### A wanted elastic constant C11 among crystals of three elements

Which of these 9 crystals of three elements has an elastic constant C11 of 305 GPa, within 10 GPa? I calculate the elastic constant C11 one candidate at a time, with PBE in VASP.

From previous calculations, the candidates have the following volumes per atom:

```
candidate	structure	volume per atom (Å³)
GeCO4	F-43m	15.2
Hf2Si3C5	R3m	12.7
ScRh3B	Pm-3m	14.0
Cs2IBr	P4/mmm	46.6
AgAuHg2	Heusler	20.4
Mg3ZnSe4	Pm-3m	20.5
Sn4PbSe5	I4/mmm	28.2
VRuSi	half-Heusler	15.6
Nb3MoN4	Pm-3m	10.6
```

Earlier results for crystals of three elements show that those with a larger volume per atom mostly have a lower elastic constant C11. I use this to choose candidates.

The first calculation, for Nb3MoN4, gives 636 GPa.

The result is above the target, so the next pick has a larger volume per atom. That is Sn4PbSe5, with 28.2 Å³, and it gives 84 GPa.

A linear estimate gives a volume per atom of about 21.2 Å³. Among the remaining candidates, Mg3ZnSe4 is closest with 20.5 Å³. It gives 114 GPa.

Below target. The next choice is Hf2Si3C5, with a smaller volume per atom of 12.7 Å³, giving 303 GPa.

That matches 305 GPa, so the search ends here.